# Screening crystals of space group Pmmm that contain carbon for a target value of the transverse speed of sound

Among 8 crystals of space group Pmmm that contain carbon, one is sought whose transverse speed of sound equals 3.6 km/s within 0.1 km/s. The candidates are calculated one after the other with MACE-MPA-0 in MACE.

Earlier calculations provide the volume per atom for every candidate, as shown below.

| candidate | volume per atom (Å³) |
|---|---|
| Cd2Co3Ni3C2 | 11.39 |
| ZrHf3AsC3 | 14.45 |
| ZrHf3PC3 | 13.95 |
| HfTi3C2N2 | 10.46 |
| TaNb3C4 | 11.37 |
| ZrHf3C3O | 12.46 |
| ZrHf3C3N | 12.42 |
| TiCrCN | 8.94 |

Among crystals of space group Pmmm that contain carbon, the transverse speed of sound has in earlier results mostly fallen as the volume per atom rises, and the search is guided accordingly.

Starting with ZrHf3AsC3, the calculated transverse speed of sound is 3.4 km/s.

The result lies below the target. The next choice is therefore ZrHf3PC3, whose volume per atom of 13.95 Å³ is smaller. Its result is 3.6 km/s.

This crystal therefore satisfies the condition, and the search ends after two runs.